Screening crystals that contain mercury for formation energy

Which of 9 crystals that contain mercury has a formation energy of −0.3611 eV/atom, within 0.0400 eV/atom? Candidates are calculated one after another with PBE in VASP 6.6.1. Below, the candidates appear with their mean atomic mass, which is known in advance.

<table>
<tr><th>candidate</th><th>structure</th><th>mean atomic mass (u)</th></tr>
<tr><td>HgSO4</td><td>Pmn2_1</td><td>49.4</td></tr>
<tr><td>Li2HgSi2O6</td><td>R-3</td><td>33.3</td></tr>
<tr><td>Cu2HgSnSe4</td><td>I-4</td><td>95.3</td></tr>
<tr><td>HgSiSbN</td><td>P3m1</td><td>91.1</td></tr>
<tr><td>Ti10CoHg6</td><td>P-31m</td><td>102.4</td></tr>
<tr><td>Hg2Pb3Se2S3</td><td>R3m</td><td>127.7</td></tr>
<tr><td>Tm3GaCo3Hg8</td><td>P4/mmm</td><td>157.2</td></tr>
<tr><td>HgPtAs2</td><td>R3m</td><td>136.4</td></tr>
<tr><td>MnHgS2</td><td>Cm</td><td>79.9</td></tr>
</table>

Within crystals that contain mercury, earlier results link a higher mean atomic mass to a higher formation energy in most cases, which guides the choice of candidates.

For HgSiSbN, the first candidate, the calculation gives 0.3735 eV/atom.

With the result too high, HgSO4 is chosen for its lower mean atomic mass of 49.4 u. It returns −1.0097 eV/atom.

The last two points, taken on a straight line, suggest a mean atomic mass of about 69.0 u. The best remaining match is MnHgS2, with 79.9 u, and its result is −0.3510 eV/atom.

The search ends here, since this crystal meets the target of −0.3611 eV/atom.